Here is a search problem. Which of these 12 crystals that contain zinc has a band gap of 4.077 eV to within 0.100 eV? We answer it with VASP at the r2SCANh level, one candidate after another. Keep in mind that the geometries come from an earlier relaxation with r2SCAN. We already know the mean atomic mass of every candidate, as listed below.

| candidate | mean atomic mass (u) |
|---|---|
| Mg2ZnCd2Hg3Te8 (Cm) | 122.6 |
| Mg2Zn2TeS3 (P3m1) | 50.4 |
| ZnInSiN3 (Cc) | 41.7 |
| ZnHgTeS (R3m) | 106.4 |
| Mg2Zn3Cd2HgTe8 (Cm) | 105.7 |
| YZn2InSi2N6 (P1) | 39.6 |
| Zn2CdHg3Te3S3 (Cm) | 110.3 |
| YZnSiN3 (Cc) | 37.4 |
| MgZnO2 (Pmmn) | 30.4 |
| Mg4ZnO5 (I4/mmm) | 24.3 |
| MgZn2CdTe4 (Pmm2) | 97.2 |
| Zn2Cd2SeS3 (R3m) | 66.3 |

For crystals that contain zinc, earlier results show the mean atomic mass and the band gap mostly moving in opposite directions, so a higher mean atomic mass suggests a smaller band gap. That guides our choice.

1. We start with MgZn2CdTe4, which gives 2.252 eV.
2. Since the result is too low, ZnInSiN3 comes next. Its mean atomic mass of 41.7 u is lower. The calculation gives 2.716 eV.
3. Being below the target, the result points to a lower mean atomic mass. For Mg4ZnO5 (mean atomic mass 24.3 u), the calculation gave 4.443 eV.
4. Using a linear estimate through the last two points, we aim for a mean atomic mass of about 28.0 u. That leads us to MgZnO2, with 30.4 u, and the result is 4.022 eV.

The result is close enough, so the search can stop here with this crystal.